### The formation energy of Cs4Au7Sn2 (R-3m) as a function of share of Cs replaced by Rb: search for the target value

At which share of Cs replaced by Rb does the formation energy of Cs4Au7Sn2 (R-3m) come to -0.299 eV/atom, within 0.002 eV/atom? This is answered by PBEsol calculations carried out in VASP 6.6.1. Only 0, 25, 50, 75 and 100 % are supported as settings for new runs.

At 100 %, a value of -0.291 eV/atom is obtained. With the end of the range already tried and found too high, the remaining settings all lay on one side. Of these, 75 % was chosen next. It gave -0.299 eV/atom. Since the target is reached within the tolerance, the search is complete.